Dependence of the lattice parameter a of NaN3 (C2/m) on pressure

Calculations with rev-vdW-DF2 in CP2K 2026.2 locate the pressure that brings the lattice parameter a of NaN3 (C2/m) to 5.627 Å, within 0.020 Å. Values exist only at 0, 1.5, 3, 4.5 and 6 GPa, with no intermediate settings.

Initially, at 0 GPa, the value is 6.124 Å. It is known that pressure usually shortens the lattice parameters. As the value obtained so far is too high, 1.5 GPa is chosen next and yields 5.936 Å. A straight line through the last two runs reaches the target at about 4.0 GPa, and the nearest available setting, 4.5 GPa, gives 5.708 Å. A linear estimate places the target at about 5.6 GPa. The run at the nearest setting, 6 GPa, yields 5.628 Å. This is within the tolerance of the target, and the search ends.